Which biaxial strain in the (11-20) plane brings the density of AlInO3 (R32) to a set value?

The task is to find the biaxial strain in the (11-20) plane at which AlInO3 (R32) has a density of 5.868 g/cm³, within 0.008 g/cm³. Calculations with MACE-MPA-0 in MACE provide the answer. You can run the calculation only at -0.8, 0, +0.8 and +1.6 %.

Run one uses 0 % and returns 5.812 g/cm³.

So far the result is too low. We know that stretching a crystal usually lowers its density. This tells us which side to search, and the next run uses -0.8 %, which gives 5.869 g/cm³.

At -0.8 % the result, 5.869 g/cm³, lies within the tolerance. This takes two runs in total.